Screening crystals that contain oxygen for a chosen elastic constant C11

Let's find a crystal among 9 crystals that contain oxygen whose elastic constant C11 is 333 GPa, within 9 GPa. We run SevenNet with SevenNet-0 on one candidate at a time.

Each candidate's formation energy is already known from earlier calculations, and the table collects them:

| candidate | formation energy (eV/atom) |
|---|---|
| NaAgO (P4/mmm) | -0.7624 |
| NdY2ClO4 (P4/mmm) | -3.2328 |
| Zn4SnO5 (R3m) | -1.3425 |
| BaSr2Hf3O9 (P4/mmm) | -3.4073 |
| MgZnCd2O4 (R3m) | -1.5024 |
| HfSnSO2 (P4/mmm) | -1.9452 |
| HgSnCO (R3m) | 0.1937 |
| Sr2TiPbO6 (P4mm) | -2.4113 |
| LiAgO (P4/mmm) | -0.9361 |

Among crystals that contain oxygen, earlier results show that a higher formation energy mostly comes with a lower elastic constant C11. This guides which candidate we try next.

First up is Sr2TiPbO6, with an elastic constant C11 of 195 GPa.

This is below the target. The next crystal is BaSr2Hf3O9, whose formation energy of -3.4073 eV/atom is lower. It gives 327 GPa.

This is the crystal we were looking for, so the search ends here.